Which biaxial strain in the (001) plane gives Ba3HfTi2O9 (Cm) a minimum direct gap of 2.26 eV, within 0.01 eV? Runs with PBEsol in Quantum ESPRESSO 7.5 settle it. The search is limited to -2.25, -1.5, -0.75 and 0 %, as runs at other settings are not possible.

First run: 0 %, result 2.39 eV.

Starting at the extreme setting left a value that is too high. Every remaining setting lies on one side. The next run uses -1.5 % and gives 2.26 eV.

This is within the tolerance of the target, so the search ends.